## Setting the pressure so that Si3Ge (P2_1/m) has the required band gap

Task: determine the pressure for which the band gap of Si3Ge (P2_1/m) equals 0.75 eV to within 0.01 eV, using G0W0@PBE calculations in VASP 6.6.1. The crystal structures had previously been relaxed with PBE. Restrict the search to 0, 1.5, 3 and 4.5 GPa, since these are the only settings at which runs can be carried out.

A first calculation at 0 GPa yields 0.78 eV.

The first run, at the outermost setting, gave a value that is too high. With that, the search can only move in one direction. Next comes 3 GPa, with a result of 0.72 eV.

A straight line through the last two runs reaches the target at about 1.5 GPa. The nearest available setting is 1.5 GPa, which gives 0.75 eV.

This falls within the tolerance, which ends the search.